Goal: find which of 13 crystals that contain manganese has a formation energy of −1.6875 eV/atom, within 0.0800 eV/atom. The formation energy is calculated for one candidate at a time with PBE in CP2K 2026.2.

The table gives the mean atomic mass of each candidate, known in advance.

| candidate | structure | mean atomic mass (u) |
|---|---|---|
| Mn2Al6Cu3Re | C2/m | 54 |
| Mn2AlO4 | I4_1/amd | 29 |
| MnFeCoPd | Amm2 | 69 |
| Mn6AlSn | P-6m2 | 59 |
| MnFePt6 | P4/mmm | 160 |
| MnFeNi6 | P4/mmm | 58 |
| Mn2Ag3Pd3 | I4mm | 94 |
| Ti2NbMn3P6 | P-31m | 45 |
| MnO2 | P4_2nm | 29 |
| ScMnAu2O4 | P-3m1 | 70 |
| MnPd6O8 | Fm-3m | 55 |
| Mn3Al3IrSn | P-6m2 | 70 |
| LuScMn2O6 | P-3m1 | 43 |

The choice follows earlier results for crystals that contain manganese: those with a higher mean atomic mass mostly have a higher formation energy as well. A first calculation for LuScMn2O6 gives −2.6658 eV/atom. Since the value is too low, ScMnAu2O4 is tried next for its higher mean atomic mass of 70 u. It gives −1.6480 eV/atom. That matches the target of −1.6875 eV/atom within the tolerance. Search done after two runs.